**Target minimum direct gap of Mg2Ge (antifluorite) and the corresponding pressure**

For Mg2Ge (antifluorite), the pressure that brings the minimum direct gap to 1.85 eV within 0.02 eV was sought through calculations with mBJ in VASP. The geometries were taken from an earlier relaxation with PBEsol. Runs are restricted to the settings 0, 1.5, 3 and 4.5 GPa.

The calculation at 0 GPa, the first of the series, gave 1.67 eV. With the first run placed at the end of the range and its value found to be too low, the settings on one side were excluded. The calculation at 3 GPa followed and gave 1.99 eV. A linear estimate from the last two runs places the target near 1.7 GPa. The run was made at 1.5 GPa, the closest setting available, and gave 1.84 eV. At 1.5 GPa, the result of 1.84 eV satisfies the target of 1.85 eV, so that three runs sufficed.

A complete list of the runs, arranged in order of execution, is given in the following table.

```
pressure (GPa)  minimum direct gap (eV)
0                                  1.67
3                                  1.99
1.5                                1.84
```